We require a crystal, from 8 crystals that contain antimony, whose minimum direct gap is 1.6 eV (tolerance 0.1 eV). Each candidate is calculated in turn with Quantum ESPRESSO at the PBEsol level. The mean atomic mass of each candidate is already known and is listed below.

| candidate | mean atomic mass (u) |
|---|---|
| SrCa2SbN (P4/mmm) | 61 |
| Al2Ga2Sb3P (Amm2) | 74 |
| Li6SbAsO8 (P2) | 23 |
| AgSbF4 (Cmmm) | 51 |
| Li2VSbO6 (R-3) | 28 |
| Ca4SbAsO (I4mm) | 53 |
| Rb2CuSbCl6 (P-3m1) | 57 |
| AlInSbP (Pmm2) | 74 |

Past results for crystals that contain antimony suggest that a higher mean atomic mass mostly means a smaller minimum direct gap, and this is used to guide the search.

We began with Al2Ga2Sb3P, which gives 0.2 eV. The value falls short of the target. We therefore moved to AgSbF4, whose mean atomic mass is lower at 51 u, and obtained 1.6 eV. That matches the target of 1.6 eV, so this is the crystal being looked for.